## The biaxial strain in the (0001) plane at which Li2TaNbO6 (R3) reaches a chosen volume per atom

Using PBE in VASP, we calculate the volume per atom of Li2TaNbO6 (R3) at several values of the biaxial strain in the (0001) plane until it reaches 11.74 Å³, within 0.04 Å³. Here the available settings are -1.2, 0, +1.2 and +2.4 %, and results exist for no others.

At -1.2 %, the first run gives a value of 11.27 Å³. The result up to now is too low. It is known that stretching a crystal usually gives it more volume, so the setting should be changed in that sense, and we therefore try 0 %, obtaining 11.50 Å³.

A linear estimate based on the last two runs gives about +1.3 %. The nearest possible setting, +1.2 %, yields 11.74 Å³. Since this lies within the tolerance of the target value, we stop here, having made three runs in total.